At which pressure does the mean nearest-neighbour distance of TaNb4N5 (R-3m) come to 2.1776 Å, within 0.0006 Å? Calculations with PBEsol, carried out in VASP, are used to answer this. The settings for which runs can be made are limited to 0, 1.5, 3, 4.5 and 6 GPa. Values between or beyond these cannot be calculated.

The search begins at 4.5 GPa, where the result is 2.1731 Å. The result so far is too low, and since pressure usually brings the atoms closer together, the setting 1.5 GPa is the appropriate next step. It gives 2.1790 Å. With the target bracketed by the runs at 1.5 GPa and 4.5 GPa, the next setting is 3 GPa, which lies in between. It yields 2.1760 Å. Neither 1.5 GPa nor 3 GPa gives a result within the tolerance, although the target of 2.1776 Å lies between them and they are neighbours among the available settings. The nearer one is 1.5 GPa, with 2.1790 Å. By linear interpolation, the target would be reached at about 2.2 GPa.